This search looks for the biaxial strain in the (001) plane that gives Nb2C (Pnma) a density of 7.73 g/cm³. The tolerance is 0.01 g/cm³. Each run uses PET-OMAD-S in UPET. Settings are fixed in advance. They are 0, +0.75, +1.5 and +2.25 %, and runs are possible at these only.

A first calculation at 0 % gives 7.95 g/cm³. So far the result is too high. Since stretching a crystal usually lowers its density, the search moves to +0.75 %. That run gives 7.87 g/cm³.

The last two runs define a straight line. It meets the target near +2.06 %. The run is made at +2.25 %, the nearest setting, and gives 7.73 g/cm³. This lies within the tolerance. The search took three runs.